# Screening crystals of space group I4/mmm for a target effective electron mass

Target effective electron mass 0.95 mₑ, tolerance 0.05 mₑ, among 12 crystals of space group I4/mmm. Calculations one candidate at a time, PBEsol in FLEUR MaX-R8.1.

Candidates and their band gap from prior calculations:

<table>
<tr><th>candidate</th><th>band gap (eV)</th></tr>
<tr><td>Li3SbO4</td><td>1.91</td></tr>
<tr><td>YSc2InN4</td><td>0.61</td></tr>
<tr><td>Al2TlAgF8</td><td>2.96</td></tr>
<tr><td>YSc2GaN4</td><td>0.43</td></tr>
<tr><td>Sr4As2O</td><td>1.09</td></tr>
<tr><td>Sc2SeO2</td><td>1.15</td></tr>
<tr><td>BaO2</td><td>2.10</td></tr>
<tr><td>K2Na2Br2O</td><td>1.16</td></tr>
<tr><td>K2CaH4</td><td>3.21</td></tr>
<tr><td>In2Pb3O5F2</td><td>1.88</td></tr>
<tr><td>K2ZnH4</td><td>1.18</td></tr>
<tr><td>K2MgH4</td><td>3.33</td></tr>
</table>

For crystals of space group I4/mmm, band gap and effective electron mass have mostly risen together in earlier results: a larger band gap, a larger effective electron mass. Candidates are picked accordingly. For In2Pb3O5F2, calculated first, the result is 0.48 mₑ. A larger band gap should raise the result. Candidate BaO2 (2.10 eV) gives 0.56 mₑ. The last two results, joined by a straight line, place the target near a band gap of 3.17 eV. Of the remaining candidates, K2CaH4 (3.21 eV) is closest. Result 0.92 mₑ. K2CaH4 meets the target with 0.92 mₑ, after three runs.